## Required share of As replaced by P for a given density of AlGaIn2As4 (Cm)

I want to know at what share of As replaced by P the density of AlGaIn2As4 (Cm) comes to 4.884 g/cm³, within 0.050 g/cm³, and I determine this from PBEsol calculations run in the unnamed plane-wave code. For this check, calculations are possible at 0, 25, 75 and 100 % only, and I cannot add intermediate settings.

My first setting was 75 %, which gives 4.400 g/cm³. The result lies below the target. To see which way the value moves, I made a second run at 0 %. It comes out at 5.138 g/cm³. A straight line through the last two runs reaches the target at about 26 %. The nearest available setting is 25 %, which gives 4.906 g/cm³. The result is within tolerance of the target, so no further runs are needed. Total: three runs.